The task is to pick, from 14 crystals that contain caesium, a crystal whose formation energy is -1.30 eV/atom, within 0.05 eV/atom. The formation energy is computed with PBE+U in VASP 6.6.1, one candidate after another. Here is the mean atomic mass of every candidate, which is already available.

| candidate | structure | mean atomic mass (u) |
|---|---|---|
| Cs2Ni3PbF12 | R-3m | 48.7 |
| CsRb2CrO3 | P2_13 | 57.7 |
| Cs2MnSe2O6 | R-3m | 52.2 |
| Cs2VO3F | Pnma | 54.8 |
| CsRbVF5 | Cmcm | 45.5 |
| CsGaNiF6 | Imma | 41.7 |
| CsFePO4 | Pna2_1 | 40.5 |
| Cs2TiNi3F12 | R-3m | 39.9 |
| CsFeBO3 | P2_12_12_1 | 41.3 |
| Cs6FeGe2O8 | P-1 | 66.3 |
| Cs6MnO4 | P6_3mc | 83.3 |
| Cs2LiCoF6 | P-3m1 | 44.6 |
| Cs2NaVO4 | P2_1/m | 50.5 |
| Cs4Mn3CdF12 | R-3m | 51.8 |

To choose the next candidate, it helps that for crystals that contain caesium a higher mean atomic mass has mostly gone with a higher formation energy in earlier results.

The first candidate, Cs2NaVO4, gives -2.31 eV/atom.

Since the result is too low, I moved to a crystal with a higher mean atomic mass, namely Cs6FeGe2O8 (66.3 u), which gives -1.93 eV/atom.

That is too low, so the next candidate should have a higher mean atomic mass: Cs6MnO4, with 83.3 u. It gives -1.32 eV/atom.

This crystal matches the target within tolerance, which ends the search.